Picking one of the crystals of space group I-42d by its band gap

Here we search 12 crystals of space group I-42d for a band gap of 4.377 eV. The tolerance is 0.100 eV. We calculate one candidate after the other with PBEsol in VASP. Earlier calculations give the formation energy of each candidate. Here they are.

```
candidate	formation energy (eV/atom)
GePbAs2	0.12
RbInS2	-0.92
Be2SeS	-0.94
ZnSnSb2	-0.02
TiZnN2	-0.96
GeSn2N4	0.07
CaTiN2	-1.46
YCuTe2	-0.63
MgSnAs2	-0.27
Y2AsPO8	-2.59
GaAgO2	-1.20
CdSiAs2	-0.09
```

Earlier results for crystals of space group I-42d link the two properties the opposite way: a higher formation energy mostly comes with a smaller band gap. This holds for crystals of space group I-42d, and we use it to guide the choice. The first candidate is Be2SeS. Its band gap comes out as 2.607 eV. Too low. The next candidate should have a lower formation energy. We choose Y2AsPO8, whose formation energy is −2.59 eV/atom, and get 4.440 eV. This is the crystal we were looking for.